Here is the search for an effective hole mass of 1.697 mₑ, within 0.010 mₑ, among 9 crystals that contain gallium. Each candidate was calculated in turn with r2SCAN in the unnamed plane-wave code. I have listed the band gap for every candidate below, as known from earlier calculations.

```
candidate,structure,band gap (eV)
Ga3In2N5,C2,1.0
AlGa2InO6,R3,3.4
Al2GaIn3N6,P31m,1.2
Al4GaIn5Sb8As2,C2,0.6
Ga7InAs8,Pm,0.7
AlGa2In3N6,Cm,1.1
GaCu2BS4,I-42m,1.0
Al2Ga3InP6,Cm,0.9
Al2GaB3As6,P3m1,0.4
```

To choose, I relied on what earlier results show for crystals that contain gallium: where the band gap is larger, the effective hole mass is mostly larger too. The first candidate was Al2GaIn3N6, and its effective hole mass came out as 0.427 mₑ. To bring the value up, I chose AlGa2InO6, with a larger band gap of 3.4 eV, and it gave 1.702 mₑ. Since this is within the tolerance, this crystal is the answer, found after two runs.